Crystals that contain aluminium screened for a target Young's modulus

Out of 12 crystals that contain aluminium, one with a Young's modulus of 75 GPa is wanted, within 7 GPa. The Young's modulus of each candidate is calculated separately, with SevenNet-l3i5 in SevenNet. From earlier calculations, the formation energy is already known for each candidate. The values are as follows.

```
candidate     structure  formation energy (eV/atom)
Al2In4As3N3          Cm                       −0.11
Al2Ga2InSb5          C2                       −0.14
LaScAl2O6        P4/mmm                       −3.07
SrZnAlSi2          P3m1                       −0.24
NbAlN2              P-6                       −0.82
Al3GaTeSeS2          P1                       −0.59
Al2CoRu          P4/mmm                       −0.66
AlCo6Mo           P-6m2                       −0.17
Al5Ga7C3             P1                        0.22
V4AlTe8           F-43m                       −0.40
Al10GaInAs12       Amm2                       −0.47
TiAlCo2          P4/mmm                       −0.60
```

The selection is guided by a trend seen in earlier results for crystals that contain aluminium: a higher formation energy mostly comes with a lower Young's modulus.

The first candidate is NbAlN2, and its Young's modulus comes out at 222 GPa. That is too high. A candidate with a higher formation energy is needed, so Al5Ga7C3 (0.22 eV/atom) comes next and gives 41 GPa. From the last two results, a straight line reaches the target at a formation energy of roughly 0.02 eV/atom. The remaining candidate closest to this is Al2In4As3N3, at −0.11 eV/atom, and it gives 57 GPa. A linear estimate from the last two results places the target near a formation energy of −0.48 eV/atom. The closest remaining candidate is Al10GaInAs12 (−0.47 eV/atom), which gives 79 GPa. With this result, the search for a crystal near 75 GPa is complete.